At which biaxial strain in the (100) plane does the band gap of B3PN2 (Imm2) reach 3.02 eV, within 0.03 eV? Calculations with GFN1-xTB in tblite 0.8.0 answer this. Only the values 0, +1.2, +2.4 and +3.6 % can be sampled in the calculations.

A first run at +2.4 % yields 2.82 eV.
This is too low. One run does not show which way to go, so a second run is made at +1.2 %. It gives 3.02 eV.
The result is within the tolerance, so the search stops. In total we made two runs.